Finding the biaxial strain in the (001) plane that gives BiI (C2/m) a chosen mean nearest-neighbour distance

At which biaxial strain in the (001) plane does the mean nearest-neighbour distance of BiI (C2/m) come to 3.098 Å, within 0.001 Å? This is answered with PBE+D3(BJ) in GPAW. Values can be obtained at 0, +1.5, +3 and +4.5 %, but not in between.

The first setting is +4.5 %. It gives 3.117 Å. So far the value is too high. It is known that stretching a crystal usually moves its atoms apart. The search therefore moves to +1.5 %, which gives 3.098 Å. With this, the target is reached. Two runs were needed in total.